The goal is a volume per atom of 14.16 Å³ for Ba2ZrTiO6 (P4/mmm), within 0.02 Å³, by adjusting the strain along [110] under uniaxial stress. The runs below were done with PET-OMat-S+D3(BJ) in UPET 0.3.1. Of all the settings one might want, only -1.5, 0, +1.5 and +3 % can actually be computed.

Starting at -1.5 %, the calculation gives 13.82 Å³. So far the result is too low, and because stretching a crystal usually gives it more volume, the search moves to +1.5 %. That run gives 14.05 Å³. A linear estimate based on the last two runs suggests +2.9 %. The closest setting is +3 %, and the calculation there gives 14.16 Å³. That is within tolerance of the target, so the search stops here.